I looked for the biaxial strain in the (100) plane at which HfTiN2 (P4/mmm) has a strain normal to the plane of -0.58 %, allowing 0.07 % either way, using PET-OMat-S in UPET. Please keep in mind that the runs are restricted to -1, -0.5, +0.5 and +1 %.

A first run at -1 % gave a value of 0.76 %. With the result too high, I relied on the fact that a crystal that is stretched in a plane usually gets thinner across it. That points towards +0.5 %, which gave -0.40 %. Since the last step helped but did not go far enough, I continued to +1 %, which gave -0.77 %. Neither +0.5 % nor +1 % gives a result within the tolerance, although these two settings are neighbours and their results lie on either side of -0.58 %. Of the two, +0.5 % comes closest with -0.40 %. Interpolating linearly between them would put -0.58 % at about +0.74 %.